# Looking for the share of Se replaced by S that gives CdSe (zinc blende) the wanted density

We want the density of CdSe (zinc blende) at 5.803 g/cm³, within 0.040 g/cm³, and need the share of Se replaced by S that gets us there. Method: PET-OMAD-S+D3(BJ), program: UPET. The available settings are limited to 0, 33.3, 66.7, 83.3 and 100 %, and the answer must be sought among these.

Run 1 at 33.3 % gives 5.587 g/cm³.

That is too low, and one run doesn't show which way to go, so we tried 0 % next. It gives 5.830 g/cm³.

This falls within the tolerance of the target, and the search ends after two runs.